Among 9 crystals that contain gallium, a crystal with an effective hole mass of 2.5 mₑ ± 0.1 mₑ is sought. Candidates are calculated one after another using VASP 6.6.1 at the mBJ level. These calculations start from structures relaxed with a different method, r2SCAN.

The table below lists the minimum direct gap of the candidates, as determined in earlier calculations.

| candidate | structure | minimum direct gap (eV) |
|---|---|---|
| Al2GaB2As5 | Imm2 | 1.023 |
| Al2GaB3N6 | P3m1 | 4.597 |
| Mg2GaAgSe4 | I-42m | 2.607 |
| Sc3Al2GaN6 | Pmm2 | 1.913 |
| Al2Ga2SbAs2P | Aem2 | 1.567 |
| AlGaCu2Te2Se2 | C2 | 1.211 |
| Sc2AlGaO6 | P-6m2 | 5.457 |
| Al2GaSb2As | Imm2 | 1.252 |
| YGaO3 | R3c | 5.927 |

Among crystals that contain gallium, a larger minimum direct gap has mostly been found together with a larger effective hole mass in earlier results, and the search is guided accordingly. The search begins with Mg2GaAgSe4, giving 2.2 mₑ. As the last result is too low, Al2GaB3N6, with a larger minimum direct gap (4.597 eV), was calculated next and gave 0.8 mₑ. Contrary to expectation, Al2GaB3N6 gave a result further from the target, so the minimum direct gap cannot serve as the sole guide. Further candidates are considered. To bring the value up, the next pick had a larger minimum direct gap. It was YGaO3, whose minimum direct gap was 5.927 eV, and the result was 2.5 mₑ. With this result inside the tolerance, the search among the crystals was concluded after three runs.